## Ti6AlSiC4 (P-6m2): finding the biaxial strain in the (0001) plane that gives the wanted volume per atom

Target: a volume per atom of 12.86 Å³ for Ti6AlSiC4 (P-6m2), within 0.03 Å³. To get there, the biaxial strain in the (0001) plane is changed and each run is calculated in MACE with MACE-MPA-0. We can set up runs at 0, +1, +2 and +3 % and at no other setting.

Starting at +2 %, the calculation gives 12.69 Å³.

So far the value is too low. Known from physics: stretching a crystal usually gives it more volume. Next run uses +3 % and gives 12.85 Å³.

That is within the tolerance of the target, so the search stops here.